The question is which biaxial strain in the (0001) plane gives SiC (wurtzite) a volume per atom of 10.83 Å³, to within 0.04 Å³, and it is answered by PBEsol calculations in ABINIT. Calculations are available only at 0, +1, +2 and +3 %, so the answer has to be chosen from among these settings.

The first run, at +3 %, gives 10.91 Å³.

As the value we have is too high, we use the fact that stretching a crystal usually gives it more volume to decide where to go next. This points to +1 %, for which the calculation gives 10.53 Å³.

The results at +1 % and +3 % lie on either side of the target. A run at +2 %, between these settings, gives 10.72 Å³.

Although 10.83 Å³ falls between the results for the neighbouring settings +2 % and +3 %, neither of them comes within the tolerance, so the search ends without a match. Of the two, +3 % comes closest with 10.91 Å³, and interpolating linearly between them puts the target near +2.6 %.

The following table gathers the runs from the steps above, kept in the sequence in which they were made.

| strain (%) | volume per atom (Å³) |
|---|---|
| 3 | 10.91 |
| 1 | 10.53 |
| 2 | 10.72 |